Aim: among 12 crystals of the Cu3Au type, find one with a volume per atom of 32.7 Å³ (tolerance 0.7 Å³). Each candidate is calculated in turn with PBE, using the unnamed code.

The table gives the mean atomic mass of every candidate, already known before the search.

| candidate | mean atomic mass (u) |
|---|---|
| Ba3Os | 150.56 |
| CoCl3 | 41.32 |
| VBe3 | 19.49 |
| OsSb3 | 138.88 |
| NiGe3 | 69.15 |
| Sr3Re | 112.27 |
| Y3Ge | 84.84 |
| BaCu3 | 81.99 |
| Mg3O | 22.23 |
| KAs3 | 65.97 |
| Ti3Br | 55.88 |
| WMo3 | 117.92 |

For crystals of the Cu3Au type, a higher mean atomic mass has mostly gone with a larger volume per atom in earlier results. This guides the choice here.

Run 1: Mg3O, with a volume per atom of 17.5 Å³.

Too low, so next a crystal with a higher mean atomic mass: Sr3Re (mean atomic mass 112.27 u), which gives 32.4 Å³.

This is the crystal sought (target 32.7 Å³). Search stopped after two runs.